The question here is at which pressure the lattice parameter c of GaAlN2 (R3m) reaches 15.328 Å, within 0.006 Å. I answered it with PBEsol calculations in VASP. The calculations can only be done at 0, 1.5, 3 and 4.5 GPa.

A first run is made at 0 GPa. It gives 15.366 Å. So far the result is too high. Since pressure usually shortens the lattice parameters, the next setting should be 3 GPa. The run with 3 GPa gives 15.289 Å. A linear estimate from the last two runs puts the target near 1.5 GPa. The closest setting I can use is 1.5 GPa. The result there is 15.327 Å. This result is within the tolerance of the target. The search ends here.